Search over pressure for a target mean nearest-neighbour distance in Zn3CdSe2S2 (P3m1)

For Zn3CdSe2S2 (P3m1), we searched for the pressure at which the mean nearest-neighbour distance equals 2.4309 Å to within 0.0050 Å, using PBE as implemented in the unnamed code. Only the settings 0, 2, 4, 6 and 8 GPa are accessible in these calculations.

Starting at 0 GPa, we obtain 2.4414 Å. At this point the value is too high. It is known that pressure usually brings the atoms closer together. Following this, we chose 4 GPa, which gives 2.3923 Å.

The values at 0 GPa and 4 GPa lie on either side of the target, so we tried 2 GPa, which lies between them, and obtained 2.4152 Å. Settings 0 GPa and 2 GPa are adjacent, and their results enclose the target of 2.4309 Å. Neither is close enough, however. The best available choice is 0 GPa, which gives 2.4414 Å. Drawing a straight line between the two results, one would expect the target near 0.8 GPa.